We seek the biaxial strain in the (001) plane at which the mean nearest-neighbour distance of SrZn2Ge2 (I4/mmm) comes to 2.7602 Å, within 0.0006 Å. Each run is a calculation with SevenNet-0 in SevenNet 0.13.0. The settings open to calculation are -2, -1, 0, +1 and +2 %.

The search starts at 0 %, where the value is 2.7585 Å. At this stage the value is too low. Because stretching a crystal usually moves its atoms apart, the search moves to +1 %. The result is 2.7602 Å. This lies within the tolerance. The search ends here.